Find which of 12 crystals that contain zirconium has a volume per atom within 0.6 Å³ of 16.3 Å³. Each candidate is calculated in turn, using PBE in VASP 6.6.1. The mean atomic mass, already known for each candidate, is listed below.

```
candidate  structure  mean atomic mass (u)
Lu4ZrO        I4/mmm                134.52
ZrSi2       I4_1/amd                 49.13
Zr2S            Immm                 71.50
ZrAl3N4         Cmmm                 28.52
La2ZrO3       P6/mmm                 69.51
Zr2Cl         P4/mmm                 72.63
MgZr2O3       P4/mmm                 42.46
Mg5ZrN2        P-6m2                 30.10
ZrTa2C2        P-3m1                 95.43
ZrTa3         I4/mmm                158.52
Zr3S2           R-3c                 67.56
ZrB3          I4/mmm                 30.91
```

Earlier results for crystals that contain zirconium show that those with a higher mean atomic mass mostly have a larger volume per atom. This guides the choice. We begin with ZrSi2, which gives 17.3 Å³. The value is too high. Moving to a lower mean atomic mass, MgZr2O3 (42.46 u) gives 16.2 Å³. That matches the target within the tolerance, and the search is complete after two runs.